A target electron affinity among films with (110) faces

This workflow searches 13 films with (110) faces for one whose electron affinity equals 1.80 eV to within 0.20 eV, calculating candidates one after another with PBE+rVV10L in VASP. The structures used here were relaxed beforehand with PBE, a separate method from the one used for the properties.

As a starting point, the workflow draws on earlier calculations of the band gap, listed here for every candidate.

| candidate | crystal structure | film | band gap (eV) |
|---|---|---|---|
| BaSrO2(110) | P4/mmm | 10.9 Å | 1.819 |
| NaLiCl2(110) | – | 8 Å, Li at the surface | 4.456 |
| KNaCl2(110) | – | 8 Å, K at the surface | 4.268 |
| SiGe(110) | zinc blende | 15.8 Å, H-capped | 0.875 |
| GaSb(110) | zinc blende | 8.8 Å | 0.484 |
| Ge2N2O(110) | Imm2 | 11.8 Å | 1.655 |
| BAs(110) | zinc blende | 20.4 Å | 0.279 |
| CsI(110) | CsCl type | 16.5 Å | 3.250 |
| NaAgCl2(110) | – | 8 Å, Ag at the surface | 2.201 |
| NaCl(110) | rock salt | 18.1 Å | 4.231 |
| NaLaO2(110) | I4_1/amd | 8.5 Å | 1.612 |
| TiSnS4(110) | Imma | 10.2 Å | 0.855 |
| K2IBr(110) | P4/mmm | 8.9 Å | 3.156 |

Since, among films with (110) faces, the electron affinity has mostly been smaller where the band gap is larger, the workflow takes this into account when choosing the next candidate. The search starts with BAs(110), and the calculation gives 4.82 eV. With the last result too high, K2IBr(110) is chosen next for its larger band gap of 3.156 eV. Its calculation gives 2.05 eV. From the last two points, a linear estimate suggests a band gap of roughly 3.416 eV. The candidate nearest to this is CsI(110), with 3.250 eV, and its result is 1.71 eV. This crystal is therefore the one the search was looking for, and the search ends after three runs.